This section describes a search for the strain along [010] under uniaxial stress at which the calculated volume per atom of Al3GaAs2P2 (Pm) equals 21.240 Å³ within 0.030 Å³. All runs used PBEsol as implemented in VASP. Runs are available at -4.5, -3, -1.5 and 0 % and at no other settings.

A calculation at 0 % gives a value of 21.571 Å³. Given that stretching a crystal usually gives it more volume, and that the value found so far is too high, the search continues at -3 %. The result there is 21.237 Å³. This meets the target within the tolerance, and the search is therefore complete.